## Selecting from crystals of three elements by elastic constant C12

Which of 13 crystals of three elements has an elastic constant C12 of 132.65 GPa, within 4.00 GPa? We calculated the elastic constant C12 with PET-OMAD-S+D3(BJ) in UPET 0.3.1, one candidate at a time.

We list below the mean nearest-neighbour distance of each candidate. The values come from earlier calculations.

```
candidate,mean nearest-neighbour distance (Å)
YSc2N3 (I4/mmm),2.197
Zr2SiN4 (I-42d),1.833
ScInN2 (R-3m),2.242
SiGe5N8 (R-3m),1.894
Zn7Se3S4 (R3m),2.325
Si5PbC6 (P3m1),1.896
CdZnS2 (P3m1),2.351
YSc6N7 (R-3m),2.236
Al2AsP (P3m1),2.374
Al4Se3S (P3m1),2.401
Hf3Si3N8 (P-6),1.820
Si5PbC6 (P31m),1.901
SiSnC2 (P3m1),1.964
```

We guided the choice by a trend seen in earlier results for crystals of three elements. Those with a larger mean nearest-neighbour distance mostly show a lower elastic constant C12.

The first calculation, for SiSnC2, gives 103.03 GPa. The result falls short of the target. Hf3Si3N8, with its smaller mean nearest-neighbour distance of 1.820 Å, gives 129.52 GPa. The search ends with Hf3Si3N8, which gives 129.52 GPa, after two runs.